The question here is at which biaxial strain in the (100) plane the mean nearest-neighbour distance of NiCuO2 (I4_122) reaches 1.884 Å, within 0.001 Å. We answer it with PBEsol calculations in the unnamed code. Keep in mind that calculations can be run only at 0, +1, +2 and +3 %, so the answer has to be one of these settings.

Our starting point is 0 %, which gives 1.879 Å.

The result so far is too low, and stretching a crystal usually moves its atoms apart. On that basis the search continues with +2 %, which returns 1.889 Å.

A straight line through the last two runs reaches the target at about +1.0 %. The nearest available setting is +1 %, which gives 1.884 Å.

That is within tolerance: +1 % gives 1.884 Å, against a target of 1.884 Å.